This page follows a search among 12 crystals that contain sulfur for a longitudinal speed of sound of 5.2 km/s, within 0.1 km/s. Each candidate gets its own PBEsol calculation in the unnamed plane-wave code.

For each candidate, we already know the volume per atom from previous calculations. The table collects these values.

| candidate | volume per atom (Å³) |
|---|---|
| AlGaS3 (R3c) | 17.499 |
| K2SeS2 (Cmc2_1) | 26.532 |
| Al2GaCu3S6 (C2/m) | 18.485 |
| Sc2SeS (R-3m) | 18.346 |
| In4Se3S (Pm) | 24.966 |
| Sn3PbSeS3 (Immm) | 24.839 |
| Mg2ZnCd2S5 (Imm2) | 22.660 |
| MgZnCd2S4 (P3m1) | 22.762 |
| AlInS2 (C2/c) | 23.282 |
| Ca6Ge2SO (C2/m) | 23.742 |
| SnPb6S7 (R-3m) | 25.407 |
| Mg2Zn3SeS4 (R3m) | 21.151 |

Among crystals that contain sulfur, a larger volume per atom mostly goes with a lower longitudinal speed of sound, according to earlier results. This guides which candidate we try.

We begin with AlGaS3 and obtain a longitudinal speed of sound of 6.6 km/s.

This is too high, so we move to a crystal with a larger volume per atom: Mg2Zn3SeS4, with 21.151 Å³. It gives 5.3 km/s.

The search therefore ends with this crystal as the one we are looking for.